### A target formation energy among crystals that contain niobium

We searched 9 crystals that contain niobium for a formation energy of −0.66 eV/atom (tolerance 0.02 eV/atom), calculating one candidate after another with PBE+D3(BJ) in the unnamed code. Each candidate's mean atomic mass, already known, is given below.

| candidate | structure | mean atomic mass (u) |
|---|---|---|
| ScNbTe4 | P-6m2 | 108.0 |
| Nb3WSe4S4 | P1 | 75.6 |
| TaNbWSe2S4 | Cm | 82.7 |
| NbWMo2S8 | P-6m2 | 60.4 |
| Nb3WTe4S4 | R3m | 91.8 |
| NbWMo2S8 | Imm2 | 60.4 |
| NbSnS4 | P2/m | 56.6 |
| NbWTe2S2 | P3m1 | 99.3 |
| Nb3W5Se8S8 | P1 | 86.9 |

Earlier results for crystals that contain niobium suggest that the formation energy is mostly higher where the mean atomic mass is higher, and the search uses this as a guide. First up is NbWMo2S8 (P-6m2): its formation energy comes out at −1.03 eV/atom. The value is too low, so the next candidate, NbWTe2S2, has a higher mean atomic mass (99.3 u). It yields −0.62 eV/atom. A linear estimate from the last two points suggests a mean atomic mass near 95.5 u. The closest remaining candidate is Nb3WTe4S4, at 91.8 u, giving −0.71 eV/atom. No crystal was found. On the evidence gathered and the rule steering the search, the mean atomic mass ought to lie between 91.8 u and 99.3 u, and no untried candidate has a mean atomic mass in that range. The best result was NbWTe2S2's, at −0.62 eV/atom.